We looked for a crystal among 10 films with (11-20) faces whose electron affinity is 4.059 eV, within 0.030 eV, calculating one candidate at a time using HSE06@PBE in GPAW. Be aware that the structures were not relaxed with the same method. The relaxation was done earlier with PBE. Below, each candidate is listed with its band gap as found in earlier calculations.

| candidate | crystal structure | film | band gap (eV) |
|---|---|---|---|
| Ba2SO(11-20) | P3m1 | 4.6 Å | 3.0 |
| Ge2SnTe2Se(11-20) | P3m1 | 6.3 Å | 1.0 |
| AlInP2(11-20) | R3m | 10.1 Å | 1.8 |
| Cd3TeSe2(11-20) | P3m1 | 4.5 Å | 2.6 |
| AlGaInAs3(11-20) | P3m1 | 8.3 Å | 1.8 |
| In3AsP2(11-20) | P3m1 | 8.5 Å | 1.6 |
| MgZnSeS(11-20) | P3m1 | 12.1 Å | 3.3 |
| GaAs(11-20) | wurtzite | 8.1 Å | 2.0 |
| GaP(11-20) | wurtzite | 5.8 Å | 1.8 |
| CdS(11-20) | wurtzite | 8.4 Å | 2.7 |

For films with (11-20) faces, previous calculations suggest a simple rule: where the band gap is larger, the electron affinity is mostly smaller. The next candidate is picked accordingly.

The search begins with AlGaInAs3(11-20), which gives 3.702 eV. The value falls short, which points to a crystal with a smaller band gap. Next is In3AsP2(11-20) (1.6 eV), giving 3.876 eV. Since the value is too low, the next candidate should have a smaller band gap. That is Ge2SnTe2Se(11-20), at 1.0 eV, and it yields 4.089 eV. This crystal meets the target of 4.059 eV and is the one we wanted. The search took three runs.